Objective: the biaxial strain in the (110) plane at which ZrTiN2 (P4/mmm) has a density of 6.535 g/cm³, to within 0.010 g/cm³. Method: PBEsol as implemented in VASP. Calculations are available only at the following settings: -1, -0.5, 0, +0.5 and +1 %.

An initial run at 0 % gives 6.479 g/cm³. It is known that stretching a crystal usually lowers its density. As the value so far is too low, the search moves to -1 %, which gives 6.586 g/cm³. A straight line through the last two runs reaches the target at about -0.52 %. The nearest available setting, -0.5 %, gives 6.532 g/cm³. This meets the target of 6.535 g/cm³ within tolerance, and the search stops.